## Finding the biaxial strain in the (001) plane that gives CeO2 (fluorite) a chosen mean nearest-neighbour distance

At which biaxial strain in the (001) plane does the mean nearest-neighbour distance of CeO2 (fluorite) come to 2.3300 Å, within 0.0020 Å? The following runs with PBEsol in GPAW 26.7.0 settle this. Only the settings -2, -1, 0, +1 and +2 % can be used for runs.

A first run at 0 % yields 2.3403 Å. The next run uses -2 %. It was chosen because the value so far is too high and because stretching a crystal usually moves its atoms apart. The result is 2.3195 Å.

The linear estimate from the last two runs is about -1.0 %, so the next run is at -1 %, the nearest available setting. It gives 2.3297 Å. The result is within the tolerance, which ends the search.

The runs from this workflow are gathered in the table below, in the order of execution.

```json
[
  {"strain (%)": 0, "mean nearest-neighbour distance (Å)": 2.3403},
  {"strain (%)": -2, "mean nearest-neighbour distance (Å)": 2.3195},
  {"strain (%)": -1, "mean nearest-neighbour distance (Å)": 2.3297}
]
```